We look for the pressure at which TiNbV2O8 (P2/m) has a volume per atom of 10.459 Å³ (to within 0.020 Å³), using r2SCAN in VASP 6.6.1. Runs can be performed at 0, 2.5, 5 and 7.5 GPa, but not at any intermediate setting.

The first calculation, at 7.5 GPa, yields 10.281 Å³. The value we have is too low, and pressure lowers the volume per atom. This places the next run at 5 GPa, which returns 10.383 Å³.

Fitting a straight line to the last two runs gives about 3.1 GPa. Running at 2.5 GPa, the nearest setting, yields 10.472 Å³. The result falls within the tolerance, and no further runs are needed.